Question: at which biaxial strain in the (0001) plane does LiNiO2 (R-3m) reach a mean nearest-neighbour distance of 2.027 Å, to within 0.002 Å? The answer comes from PET-OMat-S calculations run in UPET. We only have calculations at -1.6, -0.8, 0, +0.8 and +1.6 %, so those are the settings to choose from.

We start at +1.6 %, which gives 2.042 Å. The value so far is too high. Since stretching a crystal usually moves its atoms apart, the next setting to try is +0.8 %, which gives 2.034 Å. A straight line through the last two runs reaches the target at about +0.10 %. The nearest available setting is 0 %, which gives 2.026 Å. This lands within the tolerance around the target of 2.027 Å, so no further runs are needed.